## Solving for the biaxial strain in the (110) plane at which FeSi (P2_13) reaches a target density

The target is a density of 6.958 g/cm³ for FeSi (P2_13), within 0.020 g/cm³. The setting to vary is the biaxial strain in the (110) plane. Each run uses r2SCAN in VASP. We can run the calculation at -4.5, -3, -1.5 and 0 %, and at no other setting.

First run: at 0 %, the value is 6.524 g/cm³. The value so far is too low. We know that stretching a crystal usually lowers its density. The next setting is therefore -3 %. It gives 6.811 g/cm³. The linear estimate from the last two runs is about -4.5 %. We run the nearest setting, -4.5 %. The result is 6.954 g/cm³. This is within the tolerance. The search ends.